Searching crystals that contain tin for a crystal with the transverse speed of sound I need

The aim is to find, among 9 crystals that contain tin, a crystal whose transverse speed of sound is 1.917 km/s to within 0.090 km/s. Each candidate is calculated in turn with PBEsol using GPAW. The mean atomic mass is already known for every candidate and is listed below.

| candidate | structure | mean atomic mass (u) |
|---|---|---|
| SnPbSe2 | R-3m | 121 |
| Cs2SnBr6 | Fm-3m | 96 |
| Mg4SiSn | P4/mmm | 41 |
| CsSnI2Cl | Pmmm | 108 |
| SnPb3Te4 | Cmmm | 156 |
| ZnSn3Te4 | Pm-3m | 116 |
| Cr3Sn | Pm-3n | 69 |
| RbSn2AsBr2 | P-6m2 | 93 |
| SnC | zinc blende | 65 |

In earlier results for crystals that contain tin, those with a higher mean atomic mass have mostly had a lower transverse speed of sound, and this guides the choice here.

For the first candidate, SnC, the calculated transverse speed of sound is 3.598 km/s. Being too high, this calls for a candidate with a mean atomic mass that is higher. SnPbSe2, at 121 u, gives 2.073 km/s. That is too high, so the next candidate should have a mean atomic mass that is higher: SnPb3Te4, with 156 u. It gives 1.898 km/s. That matches the target of 1.917 km/s, and the search ends after three runs.